Among 12 crystals that contain boron, a crystal is sought with a formation energy of -0.28 eV/atom, within a tolerance of 0.02 eV/atom. The formation energy of each candidate is calculated in turn with PBEsol, using VASP. Previous calculations supply the following values of the volume per atom for the candidates.

\begin{tabular}{lr}
\hline
candidate & volume per atom (Å³) \\
\hline
LaVBN (P4/nmm) & 13.8 \\
TiNbB (P3m1) & 14.0 \\
B4AsP3 (Amm2) & 12.1 \\
BP (R-3m) & 11.6 \\
In2BP3 (P3m1) & 20.6 \\
MnWMoB2 (Cmmm) & 10.4 \\
FeB (Cmcm) & 7.8 \\
YCo3NiB (P6/mmm) & 11.7 \\
V5PbB2 (I4/mcm) & 12.6 \\
UOsB4 (Cmmm) & 9.9 \\
Al2GaBN4 (I-4) & 9.4 \\
HfMnB (P-62m) & 12.0 \\
\hline
\end{tabular}

In earlier results for crystals that contain boron, the volume per atom and the formation energy mostly rise together, those with a larger volume per atom having a higher formation energy. This serves as a guide to the choice. The search begins with YCo3NiB, whose formation energy is calculated to be -0.36 eV/atom. This result is too low, so a crystal with a larger volume per atom is taken next: V5PbB2, with a volume per atom of 12.6 Å³. It gives -0.27 eV/atom. This crystal thus satisfies the criterion, and the search ends here.